To find the biaxial strain in the (100) plane giving GeBiSbTe4 (P2/m) a density of 6.91 g/cm³ (tolerance 0.01 g/cm³), a series of PET-OMat-S calculations was carried out in UPET. Results can only be obtained for 0, +1, +2 and +3 %.

Starting at +3 %, the result is 6.87 g/cm³. At this stage the result is too low. It is known that stretching a crystal usually lowers its density, so the search moved to +1 %, which gave 6.94 g/cm³. The last two runs, joined by a straight line, reach the target at approximately +1.9 %. The next run is therefore at +2 %, which gives 6.91 g/cm³. As this is within the tolerance around the target, the search ends.

For reference, the runs are summarised here in the sequence in which they were made.

| strain (%) | density (g/cm³) |
|---|---|
| 3 | 6.87 |
| 1 | 6.94 |
| 2 | 6.91 |